**How the biaxial strain in the (0001) plane can bring Sb2S3 (R-3m) to a wanted volume per atom**

At which biaxial strain in the (0001) plane does the volume per atom of Sb2S3 (R-3m) come to 23.53 Å³, within 0.06 Å³? This question is answered here with r2SCAN+D3(BJ) calculations in VASP. Only the settings -2.4, -1.2, 0, +1.2 and +2.4 % were available for the runs.

A first run was made at +2.4 % and gave 24.74 Å³. Physics gives a clear hint here: stretching a crystal usually gives it more volume. With the value too high, the next setting to try was +1.2 %, and it produced 24.46 Å³. Drawing a straight line through the last two results, the target would be reached at about -2.8 %. The closest setting available is -2.4 %, and it gives 23.53 Å³. That is within the tolerance, so this run concluded the search.

The following table brings together each of these runs, listed in the order they were done.

| strain (%) | volume per atom (Å³) |
|---|---|
| 2.4 | 24.74 |
| 1.2 | 24.46 |
| -2.4 | 23.53 |